Looking through cadmium-doped crystals for the right change in volume per atom

The task is to find which of 13 cadmium-doped crystals has a change in volume per atom of 2.2 %, within 0.1 %. We shall calculate the change in volume per atom with r2SCAN in the unnamed code, taking one candidate after another.

Before we begin, it helps to look at the distance to the site's neighbours of each candidate, known from earlier calculations.

| candidate | crystal structure | defect | mean distance to neighbours (Å) |
|---|---|---|---|
| NaIn2TlC2 | P-6m2 | Cd-doped, cell of 24 atoms | 3.635 |
| GaCuHg2Se4 | I-42m | Cd-doped, cell of 32 atoms | 2.647 |
| Cu2ZnSnS4 | I-42m | Cd-doped, cell of 40 atoms | 2.520 |
| Nb2AlC | P6_3/mmc | Cd-doped, cell of 32 atoms | 3.020 |
| BaCu2O2 | I4_1/amd | Cd-doped, cell of 30 atoms | 2.263 |
| TiAlCo2 | Heusler | Cd-doped, cell of 32 atoms | 2.602 |
| Sc6In2O | Fm-3m | Cd-doped, cell of 36 atoms | 3.170 |
| BaIn9Ir2 | P6/mmm | Cd-doped, cell of 24 atoms | 3.155 |
| AlGa | Pm | Cd-doped, cell of 32 atoms | 2.938 |
| CuPd | CsCl type | Cd-doped, cell of 32 atoms | 2.670 |
| In7Sb3As4 | C2 | Cd-doped, cell of 28 atoms | 2.694 |
| ZnS | P6_3mc | Cd-doped, cell of 48 atoms | 2.488 |
| NbAl3 | I4/mmm | Cd-doped, cell of 36 atoms | 2.858 |

Among cadmium-doped crystals, a larger distance to the site's neighbours has mostly gone with a smaller change in volume per atom in earlier results, and this helps us decide what to try next.

We start with Cd-doped Nb2AlC, whose change in volume per atom comes out as 1.1 %.

That falls short of the target, so we choose a candidate with a smaller distance to the site's neighbours, namely Cd-doped TiAlCo2 at 2.602 Å. The calculation gives 1.2 %.

Too low. Following the rule of thumb, we move to a smaller distance to the site's neighbours and try Cd-doped BaCu2O2 (2.263 Å), which gives 2.2 %.

That is close enough to the target of 2.2 %, so the search ends with this crystal.